# Which of the crystals of space group P-1 has the required formation energy

Target: a formation energy of −2.5231 eV/atom, within 0.1000 eV/atom. Candidates: 10 crystals of space group P-1. Method: r2SCAN in the unnamed code, one crystal per run. Earlier calculations give the following values of volume per atom for the candidates:

```
candidate      volume per atom (Å³)
Na3Y3Se2S4                   23.640
Si4GeC                       16.788
TaVO5                        11.079
Ta2NbWO8                     11.564
MgMnW2O8                     11.175
NbAsO4                       13.797
Sc2Al4GaInO12                10.416
Al2AgAu                      16.926
ZrGe2SnO8                     9.995
Ta2NbVSe8                    22.199
```

In earlier results for crystals of space group P-1, candidates with a larger volume per atom mostly showed a higher formation energy. That trend guides the selection here.

Run 1: Al2AgAu, giving −0.2127 eV/atom.

That is above the target, so the next candidate should have a smaller volume per atom: Sc2Al4GaInO12, whose volume per atom is 10.416 Å³. It gives −2.8935 eV/atom.

The last two results, joined by a straight line, indicate a volume per atom of about 11.315 Å³. The next candidate is therefore MgMnW2O8, whose volume per atom of 11.175 Å³ is closest, and the calculation gives −2.4805 eV/atom.

That meets the requirement, and this crystal is the one the search was after. The search took three runs.